**Matching a target formation energy within a set of crystals that contain titanium**

We search 16 crystals that contain titanium for a formation energy of -0.42 eV/atom, within 0.10 eV/atom, and calculate the formation energy for one candidate at a time with r2SCAN in VASP. The following table shows the mean nearest-neighbour distance of the candidates, which earlier calculations provide.

```
candidate               mean nearest-neighbour distance (Å)
ZrTiMoN3 (I4mm)                                      2.1224
TiCdN2 (P3m1)                                        2.0945
ZrTiAl6 (P4/nmm)                                     2.7773
Zr2TiMoSi4 (Pm)                                      2.5260
Ti2W5 (Fmmm)                                         2.7353
HfTi3C4 (Pmmm)                                       2.1560
Ti2SiGe (P2_1/c)                                     2.5030
ZrTi2Nb2N5 (R3m)                                     2.1745
Ba4ZrHfTi2O12 (I4/mmm)                               2.1770
ZrHfTi2S8 (C2/m)                                     2.4621
HfTi2MoSi8 (Pm)                                      2.5029
TiCo2SnO6 (R3)                                       1.9733
TiSiO4 (I-4)                                         1.6491
TiGe2SnO6 (Fm-3m)                                    2.1065
Ti2CS (P6_3/mmc)                                     2.2471
PbTiO3 (I4/m)                                        1.9186
```

For crystals that contain titanium, earlier results link a larger mean nearest-neighbour distance to a higher formation energy in most cases, and this guides the choice.

We begin the search with TiCo2SnO6. Its formation energy comes out as -2.01 eV/atom.

To raise the result, we look for a crystal with a larger mean nearest-neighbour distance. ZrHfTi2S8, at 2.4621 Å, gives -1.64 eV/atom.

Since the last value is too low, the next candidate is ZrTiAl6, with a larger mean nearest-neighbour distance of 2.7773 Å. We obtain -0.48 eV/atom.

This matches -0.42 eV/atom within the tolerance, so the search ends here after three runs.